This report tracks a search among 9 crystals of space group P2_12_12 for a minimum direct gap of 2.563 eV within 0.050 eV, using PBEsol in Quantum ESPRESSO, one candidate per run.

The mean atomic mass is available for all candidates:

<table>
<tr><th>candidate</th><th>mean atomic mass (u)</th></tr>
<tr><td>HfTiO4</td><td>48</td></tr>
<tr><td>HfO2</td><td>70</td></tr>
<tr><td>HfGeO4</td><td>53</td></tr>
<tr><td>NbAlO4</td><td>31</td></tr>
<tr><td>NaAgH2O2</td><td>27</td></tr>
<tr><td>HfSnO4</td><td>60</td></tr>
<tr><td>MgNb2O6</td><td>34</td></tr>
<tr><td>SiGeO4</td><td>27</td></tr>
<tr><td>ZrHfO4</td><td>56</td></tr>
</table>

Earlier results show that for crystals of space group P2_12_12 the mean atomic mass and the minimum direct gap mostly rise together: a higher mean atomic mass, a larger minimum direct gap. The choice follows this rule. We start with ZrHfO4. Its minimum direct gap comes out as 4.423 eV. This is too high, so next is a crystal with a lower mean atomic mass: NaAgH2O2, with 27 u. It gives 2.288 eV. A linear estimate from the last two results places the target near a mean atomic mass of 31 u. The closest remaining candidate is NbAlO4, at 31 u, which gives 2.589 eV. The target of 2.563 eV is met, and the search ends with this crystal.